The aim of this part was to find the thickness of a film with (110) faces at which the minimum direct gap of NaBr (rock salt) reached 3.655 eV, within 0.004 eV. To answer this, calculations were run with PBEsol in GPAW. We were able to run the calculations at 4.2, 8.4, 12.5 and 16.7 Å and at no other settings.

I started at 8.4 Å, which gave 3.714 eV.

The value was above the target. Since one run could not show the direction, a second run was made at 16.7 Å, which gave 3.654 eV.

This was within the tolerance of the target, so the search ended.